Finding the pressure that gives TaVO4 (Cmmm) a desired lattice parameter b

Calculations with MACE-MPA-0 in MACE are used to determine the pressure at which TaVO4 (Cmmm) reaches a lattice parameter b of 6.4951 Å, allowing a deviation of 0.0100 Å. Calculations are available only at 0, 5, 10, 15 and 20 GPa, so the answer can be given only in terms of these settings.

Starting at 15 GPa, the first run returns 6.5388 Å. The present value is too high. Given that pressure usually shortens the lattice parameters, the appropriate step is towards 20 GPa, and the run at that setting returned 6.4891 Å. No further calculation is required, as this result already lies within the tolerance.